Here is the search for a Debye temperature of 395.3 K, within 20.0 K, among 11 crystals of two elements. The Debye temperature was calculated for one candidate at a time, with PBE in the unnamed plane-wave code. The table below gives the volume per atom for each candidate, taken from earlier calculations.

| candidate | structure | volume per atom (Å³) |
|---|---|---|
| NbN | I4_1md | 10.954 |
| AlSn | WC type | 25.399 |
| VO2 | fluorite | 8.916 |
| MnTe2 | Pa-3 | 24.892 |
| Mg7Zn | P-6m2 | 21.666 |
| Sc3Tl | Cu3Au type | 23.340 |
| PbSe | rock salt | 30.063 |
| TiPd3 | Cu3Au type | 15.115 |
| Y2O3 | P2_1/m | 13.930 |
| GeO2 | P3_121 | 14.396 |
| MgO | P6_3mc | 12.253 |

I chose candidates with one trend in mind: in earlier results for crystals of two elements, those with a larger volume per atom tend to have a lower Debye temperature.

First up was AlSn, at 217.0 K. Being below the target, this pointed towards a smaller volume per atom, so I took Mg7Zn next, with a volume per atom of 21.666 Å³, and got 331.5 K. Since the result is below the target, I picked GeO2, whose volume per atom is smaller, at 14.396 Å³. It came out at 343.2 K. The value falls short, which calls for a smaller volume per atom. Y2O3, with 13.930 Å³, gave 375.9 K. This crystal fits the target, so no further candidates needed checking.